The task is to find a crystal with a mean nearest-neighbour distance of 2.2682 Å among 11 crystals of space group P4/mmm that contain carbon. A result within 0.0080 Å counts. We run PBE in VASP, one candidate at a time.

We already know the mean atomic mass for every candidate. Here it is:

```
candidate	mean atomic mass (u)
Gd2YSbC	107
Al3Ni9C	48
Mn6AlGaC2	45
Ta2Nb2CN3	75
GeSiC2	31
Hf3TiC4	79
Mn6Ni2CN	47
ZrTiC2	41
HfVCN	64
Mn6ZnHgCN	62
Hf3TaC4	96
```

In earlier results for crystals of space group P4/mmm that contain carbon, mean atomic mass and mean nearest-neighbour distance mostly rise together. So we pick candidates by their mean atomic mass.

Our first calculation is for Ta2Nb2CN3. It gives 2.2156 Å. To bring the value up, the next candidate has a higher mean atomic mass: Hf3TiC4 (79 u). The result is 2.2430 Å. With the result below the target, the search moved to Hf3TaC4, whose mean atomic mass is higher at 96 u, and obtained 2.2716 Å. So this is the crystal that matches the target of 2.2682 Å. The search ends.